## Finding the strain along [0001] under uniaxial stress at which AlGaIn2O6 (P-6m2) reaches a given volume per atom

In this exercise, the strain along [0001] under uniaxial stress is varied until the volume per atom of AlGaIn2O6 (P-6m2) equals 11.57 Å³ within 0.01 Å³. The values are calculated with PBE using VASP. Calculations are available only at the following settings: -1.6, -0.8, 0, +0.8 and +1.6 %.

Starting at +1.6 %, we obtain 11.71 Å³. We know from physics that stretching a crystal usually gives it more volume. With the present value too high, the appropriate next setting is 0 %, and the calculation there gives 11.63 Å³. We have moved the right way but have not yet gone far enough. A run at -0.8 % gives 11.60 Å³. A linear estimate from the last two results places the target near -1.60 %. We therefore run at -1.6 %, the nearest setting available, and obtain 11.57 Å³. The result is within the tolerance, so the target of 11.57 Å³ is met and no further runs are needed.